This search looks for the biaxial strain in the (0001) plane that gives Si3N4 (P6_3/m) a minimum optical phonon frequency of 186.86 cm⁻¹, within 0.80 cm⁻¹. All runs use PBEsol in VASP. The available settings are 0, +1.2, +2.4 and +3.6 %, and no others can be run.

We start at 0 % and get 174.48 cm⁻¹.

The first run already used the setting at one end of the range, and the result came out too low. That leaves only the settings on one side, so the next run uses +1.2 %, which gives 181.69 cm⁻¹.

A straight line through the last two runs reaches the target at about +2.1 %. The nearest available setting is +2.4 %, which gives 187.28 cm⁻¹.

The target of 186.86 cm⁻¹ is met within the tolerance, and the search ends here.